# The band gap of MoS2 (single layer) as a function of biaxial strain in its plane: search for the target value

Sought is the biaxial strain in its plane at which MoS2 (single layer) has a band gap of 1.361 eV, within 0.040 eV. Calculations with PBE in VASP 6.6.1 are used. Only 0, +1, +2 and +4 % are supported as settings for new runs.

Starting at 0 %, the result is 1.675 eV.

The opening run at the outermost setting gave too high a value. The search was accordingly continued on the only side left, with +1 %, for which 1.441 eV was obtained.

Since the target has not yet been reached in this direction, +4 % is taken next, with the result 0.821 eV.

Since the target falls between the values at +1 % and +4 %, a run at +2 % follows, yielding 1.220 eV.

The search ends without a match. The results for +1 % and +2 %, which are adjacent settings, bracket 1.361 eV, yet both fall outside the tolerance. +1 % comes closest, at 1.441 eV. Linear interpolation places the target at roughly +1.4 %.